Target: a volume per atom of 27.6 Å³ ± 0.1 Å³ for Sn3Pb5Se8 (P2/m). Setting varied: pressure. Method: PBEsol, run in VASP. Runs are possible only at the following settings: 0, 1.5, 3 and 6 GPa.

At 6 GPa the first run gives 25.2 Å³.

The result so far is too low. As pressure lowers the volume per atom, the search moves to 3 GPa, which yields 26.3 Å³.

Drawing a straight line through the last two results puts the target near -0.5 GPa. The run at 0 GPa, the nearest setting, gives 27.6 Å³.

This lies within the tolerance of the target, so no further run is needed. Total: three runs.